Here the search runs over crystals, not settings: 13 crystals of two elements, each calculated in turn with RPBE in VASP, until one has a maximum zone-centre phonon frequency without LO shift of 232 cm⁻¹ within 10 cm⁻¹.

The table below lists the volume per atom of every candidate, taken from earlier calculations.

```
candidate             volume per atom (Å³)
SiGe3 (P-3m1)                       23.607
ScSb (rock salt)                    26.322
Ga2Pt (antifluorite)                18.574
ZnCu (CsCl type)                    13.584
PdTe2 (CdI2 type)                   26.251
ZrN (rock salt)                     12.322
SiC (zinc blende)                   10.634
InN (rock salt)                     13.358
HfN (rock salt)                     11.854
TaSi (rock salt)                    17.351
TiN (rock salt)                      9.776
ScBi (rock salt)                    28.388
TaC (rock salt)                     11.368
```

Earlier results show a rule for crystals of two elements: if the volume per atom is larger, the maximum zone-centre phonon frequency without LO shift is mostly lower. The choice follows this rule.

1. The calculation for ZnCu, the first candidate, gives 185 cm⁻¹.
2. Too low. We pick a crystal with a smaller volume per atom, HfN (11.854 Å³), and get 474 cm⁻¹.
3. A linear estimate from the last two results points to a volume per atom near 13.303 Å³. The closest remaining candidate is InN, at 13.358 Å³, which gives 236 cm⁻¹.

This crystal meets the target within the tolerance, and the search ends after three runs.